### Finding a target net spin moment per atom among crystals that contain cobalt

Calculations with PBEsol in PySCF, one candidate at a time, should find which of 13 crystals that contain cobalt has a net spin moment per atom of 1.492 μB within 0.050 μB.

For each candidate, the density of states near the Fermi level is already known from earlier calculations:

```
candidate           DOS within 0.2 eV of the Fermi level (states/eV per atom)
ZrCo2Sn (Heusler)                                                         0.2
CoPt (P4/mmm)                                                             1.1
Fe2CoPd (P4/mmm)                                                          0.9
FeCoNi2 (Heusler)                                                         1.7
CoAg (WC type)                                                            1.1
CoCu (CsCl type)                                                          0.8
CoNi (Fd-3m)                                                              1.1
CoSi (CsCl type)                                                          0.8
ZnCo3C (Pm-3m)                                                            0.7
CoCu (WC type)                                                            1.0
Co5Si3Ge2 (P4/mmm)                                                        0.6
MnFeCo3Ni3 (P-4m2)                                                        1.1
FeCoNiPt (Pmmm)                                                           0.7
```

Earlier results for crystals that contain cobalt show that those with a higher density of states near the Fermi level mostly have a larger net spin moment per atom, and this guides the choice of the next candidate.

For Co5Si3Ge2, the first candidate, the calculated net spin moment per atom is 0.284 μB.

Too low, so we pick a crystal with a higher density of states near the Fermi level, namely CoPt at 1.1 states/eV per atom. It yields 1.153 μB.

This is too low, so the next candidate has a higher density of states near the Fermi level: FeCoNi2, with 1.7 states/eV per atom. It gives 1.458 μB.

So the search ends here, with the crystal it looks for.